The question here is which pressure brings the lattice parameter c of SrFe2As2 (I4/mmm) to 11.432 Å, within 0.060 Å. I ran r2SCAN in GPAW to find it. The available runs cover 0, 2.5, 5 and 10 GPa and nothing in between.

Starting at 0 GPa, I obtain 11.721 Å. At this point the value was too high, and it is known that pressure usually shortens the lattice parameters. Following that, I tried 5 GPa, which gave 11.210 Å. A straight line through the last two runs reaches the target at about 2.8 GPa. The nearest setting available is 2.5 GPa, which gives 11.460 Å. This lies close enough to the target of 11.432 Å, and I stopped after three runs.

The table below gives every run, in the order in which I ran them.

| pressure (GPa) | c (Å) |
|---|---|
| 0 | 11.721 |
| 5 | 11.210 |
| 2.5 | 11.460 |